The biaxial strain in the (001) plane at which the volume per atom of InCu6Bi (Pmm2) equals 15.002 Å³ within 0.020 Å³ is sought. Calculations are carried out with PET-MAD-S 1.6 in UPET 0.3.1. Runs are restricted to the settings -1.5, 0, +1.5 and +3 %.

Starting at 0 %, the first result is 14.882 Å³. Because stretching a crystal usually gives it more volume and the current value is too low, +1.5 % is chosen for the next run. It yields 15.000 Å³. This result is accepted as within the tolerance, and the search is concluded.